**Matching a target minimum direct gap within crystals of space group Fm-3m**

The aim is to find, among 10 crystals of space group Fm-3m, a crystal with a minimum direct gap of 4.85 eV, to within 0.10 eV. Each candidate is calculated in turn with PBE0@PBE in GPAW. Before these calculations, all structures were relaxed with r2SCAN.

The table shows the mean atomic mass, which is known for all candidates.

| candidate | mean atomic mass (u) |
|---|---|
| ZrSnPb2O6 | 72.0 |
| Ba2ZrHfO6 | 64.0 |
| Rb2InAgCl6 | 60.6 |
| Cs2LiLaF6 | 52.6 |
| CsTlCl3 | 88.7 |
| KLaSn2O6 | 51.1 |
| Tl2AgBiCl6 | 93.8 |
| KInAg2F6 | 48.4 |
| K2TeBr6 | 76.1 |
| Cs2SnCl6 | 66.4 |

Within crystals of space group Fm-3m, earlier results link a higher mean atomic mass to a smaller minimum direct gap in most cases. I let this steer the search. The search begins with Tl2AgBiCl6, with a minimum direct gap of 3.98 eV. That is too low, so I turn to a crystal with a lower mean atomic mass: CsTlCl3, at 88.7 u. It gives 3.02 eV. For CsTlCl3, the value went the wrong way, which shows that the mean atomic mass is only part of the picture. Since the value falls short, I move to a lower mean atomic mass and choose K2TeBr6 (76.1 u). The result is 3.53 eV. The result is below the target. Next is Cs2SnCl6, whose mean atomic mass is lower at 66.4 u. It gives 4.79 eV. This crystal fits the requirement. Search complete.